### Crystals of three elements: search by density

Which of 9 crystals of three elements has a density of 6.291 g/cm³, within 0.200 g/cm³? We calculate the density one candidate at a time with PBE in Quantum ESPRESSO. The known mean atomic mass of every candidate appears in the following table.

```
candidate,structure,mean atomic mass (u)
CoNiP,P-62m,50
Cr2GaCo,Heusler,58
SnPbBi2,P3m1,186
Ag2HBr,P4/nmm,74
La5ScO9,R3,59
Cs2CuF6,Fm-3m,49
RbAlO2,Fd-3m,36
TiSO5,Pnma,23
HfNb2O6,C222,51
```

Among crystals of three elements, a higher mean atomic mass mostly goes with a higher density, according to earlier results. This guides which candidate we try.

For Cs2CuF6, the first candidate, we get 3.893 g/cm³. Since the value is too low, we try Ag2HBr, which has a higher mean atomic mass (74 u). It gives 6.224 g/cm³. So this crystal is the one we look for, found after two runs.